Which of 9 films with (010) faces that contain tin has a work function of 4.205 eV, within 0.030 eV? Runs with PBEsol in the unnamed plane-wave code test one candidate at a time. The mean nearest-neighbour distance of every candidate is known from earlier calculations:

```
candidate      crystal structure                     film  mean nearest-neighbour distance (Å)
Al2Cu2Sn(010)                  –   9 Å, Sn at the surface                               2.5509
InAgSn(010)                 Amm2                    8.7 Å                               2.9048
Fe2SnSb3(010)                  –  13 Å, Sn at the surface                               2.5077
Cu3AuSn4(010)               C2/m                    8.4 Å                               2.5837
Cu2SnTe3(010)               Imm2                    6.4 Å                               2.5388
SiSn2Pb(010)              P2_1/m                    6.7 Å                               2.7027
IrSnSe(010)               P2_1/c                    9.5 Å                               2.4692
HgSnPb2(010)                  Cm                    6.8 Å                               3.0131
InSn(010)                   C2/m                   11.8 Å                               3.1682
```

Earlier data on films with (010) faces that contain tin: mean nearest-neighbour distance and work function mostly move in opposite directions. So a larger mean nearest-neighbour distance points to a smaller work function. This guides the selection.

The first candidate, InSn(010), gives 3.893 eV. This is too low. The next choice is InAgSn(010), whose mean nearest-neighbour distance is smaller, at 2.9048 Å. It gives 4.210 eV. It meets the target of 4.205 eV within the tolerance. The search stops after two runs.